Among 14 crystals that contain sulfur, the aim is one with a band gap of 1.8 eV, within 0.1 eV. Candidates are calculated one after another with SCAN in GPAW. Before these calculations, the structures were relaxed with r2SCAN, a different method.

The candidates and their known mean atomic masses are as follows.

| candidate | mean atomic mass (u) |
|---|---|
| CdS (zinc blende) | 72.2 |
| TiPbS3 (cubic perovskite) | 70.2 |
| CsAlS2 (C2/c) | 56.0 |
| Y2SbTe2S (P-3m1) | 97.8 |
| Ga2CuSbS2 (I-4m2) | 64.8 |
| KS3Br (R3m) | 43.0 |
| ZnCd3S4 (Cm) | 66.4 |
| Li3TaSe3S (R3m) | 58.8 |
| Mg3ZnS4 (P-43m) | 33.3 |
| GaInAg2S4 (I-4) | 66.1 |
| Ga2CuPS2 (I-4m2) | 49.7 |
| LiScS2 (P3m1) | 29.0 |
| CdHgTeS (P3m1) | 118.2 |
| SrAg4CS (P-6m2) | 80.5 |

In earlier results for crystals that contain sulfur, the band gap was mostly smaller where the mean atomic mass was higher. I took this as the guide for the search.

The search begins with TiPbS3, whose band gap is 0.0 eV. The result is below the target, so I took KS3Br, with a lower mean atomic mass of 43.0 u. It gives 1.8 eV. This crystal is the one being sought, so the search ends after two runs.